Which of the films with (11-20) faces meets a target electron affinity

Here we search 12 films with (11-20) faces for an electron affinity of 3.6 eV, to within 0.1 eV. Each candidate is calculated in turn with PBE0@PBE, using GPAW 26.7.0. The structures used here had been relaxed beforehand with a different method, PBEsol.

From previous calculations, the band gap of every candidate is known. The table lists them.

```
candidate         crystal structure   film  band gap (eV)
ZnSe(11-20)                wurtzite  6.0 Å          4.062
Al2InAsP2(11-20)               P3m1  8.0 Å          2.652
AlGaSbAs(11-20)                 R3m  8.3 Å          1.987
AlInAs2(11-20)                  R3m  8.3 Å          2.430
TlBiTeSe(11-20)                 R3m  8.7 Å          1.936
LiInO2(11-20)                  R-3m  9.5 Å          3.858
MgZnTe2(11-20)                  R3m  4.4 Å          4.126
AlGaSbP(11-20)                  R3m  4.1 Å          3.006
ZrSiC2(11-20)                  P3m1  6.6 Å          1.538
Cd2TeSe(11-20)                 P3m1  4.4 Å          3.655
NaTaO3(11-20)                   R3c  5.5 Å          6.360
MgZnSe2(11-20)                  R3m  8.2 Å          3.975
```

For films with (11-20) faces, earlier data suggest the band gap and the electron affinity mostly move in opposite directions: a larger band gap usually means a smaller electron affinity. This steers the search.

For the first candidate, ZnSe(11-20), the calculated electron affinity is 2.9 eV.

Too low, so the next pick has a smaller band gap. That is Al2InAsP2(11-20), at 2.652 eV, and it comes out at 3.6 eV.

That matches 3.6 eV closely enough, so this crystal is the one.